Calculations with MACE-MPA-0 in MACE 0.3.16 are used to identify, among 11 crystals of space group P4/nmm, a crystal with a maximum zone-centre phonon frequency without LO shift of 140 cm⁻¹, within 20 cm⁻¹. Candidates are taken one at a time. The table below lists each candidate together with its mean atomic mass, which is already known.

```
candidate  mean atomic mass (u)
Lu2BiAs                     158
EuAgPdAs2                   103
HfTiC2                       63
NbVC                         52
YTiSi                        55
HfNiGe                      103
TiVAs                        58
BaMgPCl                      57
LiSnP                        52
KCeTiO4                      42
MnCdBi2                     146
```

Previous results for crystals of space group P4/nmm show mean atomic mass and maximum zone-centre phonon frequency without LO shift varying in opposite directions in most cases, those with a higher mean atomic mass having a lower maximum zone-centre phonon frequency without LO shift. This was used to direct the search. For the first candidate, EuAgPdAs2, the maximum zone-centre phonon frequency without LO shift comes out as 196 cm⁻¹. The value exceeds the target. The next candidate therefore has a higher mean atomic mass: MnCdBi2, at 146 u, which gives 137 cm⁻¹. This crystal is therefore the one sought.